### The biaxial strain in the (10-10) plane that gives BaCuSb (P6_3/mmc) a chosen mean nearest-neighbour distance

The target is a mean nearest-neighbour distance of 2.919 Å for BaCuSb (P6_3/mmc), within 0.001 Å. The setting to vary is biaxial strain in the (10-10) plane. Each run uses PBEsol in VASP 6.6.1. The settings at which a calculation may be performed are restricted to 0, +0.5, +1 and +1.5 %.

The search begins at 0 %. There the value is 2.924 Å. The first run used a setting at one end of the range. Its result was too high. Only settings on one side remain. The next run uses +1 %. It gives 2.914 Å. A linear estimate puts the target near +0.50 %. The nearest setting available is +0.5 %. There the result is 2.919 Å. The target is met within the tolerance. That ends the search after three runs.